## Screening crystals that contain yttrium for a target effective electron mass

I ask which of 14 crystals that contain yttrium has an effective electron mass of 0.19 mₑ, within 0.02 mₑ, and calculate the effective electron mass for one candidate at a time with PBE in CP2K 2026.2. The structures used here had been relaxed beforehand with PBEsol, not with the method of the calculations themselves.

I list the minimum direct gap of each candidate as found in earlier calculations.

| candidate | minimum direct gap (eV) |
|---|---|
| Y2Sc2InN5 (R3m) | 1.2 |
| Y2TlCuS4 (Cmcm) | 1.1 |
| RbYCdAs2 (Cmc2_1) | 0.9 |
| YTaO4 (P2_1) | 3.3 |
| YScAlN3 (Cm) | 0.7 |
| YInN2 (P3m1) | 0.8 |
| YScInN3 (Imm2) | 1.5 |
| YGa5N6 (Cm) | 1.8 |
| YAlN2 (Pm) | 1.0 |
| Y6ScGaN8 (P2/m) | 0.3 |
| YGaInN3 (C2/m) | 0.9 |
| YScGa2O6 (P2_1/c) | 2.3 |
| LaYSc2O6 (Fm-3m) | 2.5 |
| LaYGa2O6 (Fm-3m) | 2.9 |

In earlier results for crystals that contain yttrium, crystals with a larger minimum direct gap mostly had a larger effective electron mass. I rely on this when picking the next candidate. The first candidate is YAlN2, and its effective electron mass comes out as 0.34 mₑ. That is too high, so I turn to a crystal with a smaller minimum direct gap: YScAlN3, whose minimum direct gap is 0.7 eV. It gives 0.24 mₑ. The value exceeds the target. Next comes Y6ScGaN8, with a smaller minimum direct gap of 0.3 eV, and it gives 0.19 mₑ. This crystal fits 0.19 mₑ, and it ends the search after three runs.